Among 11 crystals that contain niobium, one with a Debye temperature of 299 K is sought. The tolerance is 9 K. Calculations run one by one with the unnamed code and HSE06. The mean nearest-neighbour distance of every candidate is known from earlier calculations. It is listed below.

```
candidate  structure  mean nearest-neighbour distance (Å)
NbMo3          Fm-3m                                2.742
NbRhIr2       P4/mmm                                2.732
Nb2PtSi2        Immm                                2.472
Nb3V3CoRh         R3                                2.485
TaNb5          F-43m                                2.848
NbVMo2         F-43m                                2.707
NbRuGe         P-6m2                                2.589
NbAl5Pt2      I4/mmm                                2.584
NbAl5Ni4      P4/mmm                                2.513
Nb4CN3          Fmm2                                2.211
NbCu6Mo       P4/mmm                                2.554
```

This search draws on earlier results for crystals that contain niobium. In those, the Debye temperature was mostly lower when the mean nearest-neighbour distance was larger. The next candidate is chosen accordingly. The search starts with NbAl5Ni4. The result is 520 K. The value is too high. The search moves to a larger mean nearest-neighbour distance. For TaNb5, with 2.848 Å, the result is 297 K. The crystal matches the target within the tolerance. No further candidates are needed.